### Band gap across crystals of space group P-4m2 that contain selenium and the search for a target value

The task is to pick out, from 15 crystals of space group P-4m2 that contain selenium, a crystal whose band gap is 0.727 eV within 0.060 eV. Each candidate is calculated in turn with PBE, using FLEUR MaX-R8.1. We already know the mean atomic mass of all the candidates. They are listed here:

```
candidate   mean atomic mass (u)
ZnCdSe2                     83.9
HgCdSe2                    117.7
Zn4TeSeS2                   66.5
MgCu2Se2                    61.9
Zn2TeSe                     84.3
ZrHfSe4                     97.6
Pb2SeS                     131.4
Cd2TeSe                    107.8
NaLi2AgSe2                  50.4
Hg2TeSe                    151.9
Mg2SeS                      39.9
Pb2TeSe                    155.2
Zn2SeS                      60.4
Hg2SeS                     128.1
Cd2SeS                      84.0
```

In earlier results for crystals of space group P-4m2 that contain selenium, the ones with a higher mean atomic mass were mostly the ones whose band gap was smaller, and that guided the order of the search.

The first candidate was Cd2TeSe, with a band gap of 0.400 eV. Since the result is below the target, I moved to a lower mean atomic mass and took ZrHfSe4 (97.6 u), which gave 0.296 eV. Against the rule of thumb, ZrHfSe4 took the result further from the target. So the mean atomic mass is only part of the picture, and the search continues. Since the result is below the target, I moved to a lower mean atomic mass and took ZnCdSe2 (83.9 u), which gave 0.694 eV. Since that is close enough to 0.727 eV, this crystal is the one the search was meant to find, and the search ends after three runs.